Objective: find the pressure at which the volume per atom of NiRuSi2 (P4/mmm) reaches 11.69 Å³, within 0.02 Å³. Method: PET-OMat-S calculations in UPET. The set of permitted settings is 0, 1.5, 3 and 6 GPa. Runs outside this set are not possible.

The first run, at 0 GPa, gives 12.01 Å³. The current value is too high. Since pressure lowers the volume per atom, the next run uses 3 GPa. It gives 11.85 Å³. By a linear estimate, the target lies at about 6.0 GPa. Running at the nearest available setting, 6 GPa, gives 11.69 Å³. This is within tolerance of the target, and the search ends.

The runs are summarized below in the sequence in which they were carried out.

| pressure (GPa) | volume per atom (Å³) |
|---|---|
| 0 | 12.01 |
| 3 | 11.85 |
| 6 | 11.69 |